So, for SiGe2SnO8 (C2/m): which biaxial strain in the (001) plane brings its mean nearest-neighbour distance to 1.882 Å, to within 0.002 Å? We'll work it out with MACE-MPA-0, using MACE. Keep in mind that the choices are -3, -1.5, 0, +1.5 and +3 %. We can't do a run at any other setting.

At 0 %, the result is 1.859 Å. We know that stretching a crystal usually moves its atoms apart. With the current value too low, the sensible next step is +1.5 %, and that gives 1.870 Å.

If you draw a straight line through the last two points, it reaches the target near +3.1 %. So we go to +3 %, the closest available, and get 1.882 Å. That lands inside the tolerance around the target of 1.882 Å, so we stop.

Here are all the runs from above, in the order we did them.

```
strain (%)  mean nearest-neighbour distance (Å)
0                                         1.859
1.5                                       1.870
3                                         1.882
```